Tuning the strain along [001] under uniaxial stress to reach a chosen minimum optical phonon frequency for MgSn3O4 (Cm)

For MgSn3O4 (Cm), the question was which strain along [001] under uniaxial stress would bring the minimum optical phonon frequency to 32.96 cm⁻¹, within 0.50 cm⁻¹. Runs with PBE+D3(BJ) in the unnamed code were made to settle it. Only -1.2, 0, +1.2 and +2.4 % were open to calculation, so the answer had to be chosen from among these values.

Starting at 0 %, we found 30.05 cm⁻¹.

Too low, but one run alone did not reveal which way to move. A run at -1.2 % followed and gave 32.67 cm⁻¹.

The value was within the tolerance of the target, which ended the search.